Biaxial strain in the (001) plane needed for a given volume per atom of Hf2Pd (I4/mmm)

The question is at which biaxial strain in the (001) plane the volume per atom of Hf2Pd (I4/mmm) reaches 19.68 Å³, within 0.01 Å³. Calculations with SevenNet-0 in SevenNet answer it. Runs are available only at -1, -0.5, 0, +0.5 and +1 %.

The search starts at 0 %. The result is 19.57 Å³. So far the result is too low. Because stretching a crystal usually gives it more volume, the search moved to +1 %. That run gave 19.68 Å³. This value lies close enough to the target of 19.68 Å³. The search is complete.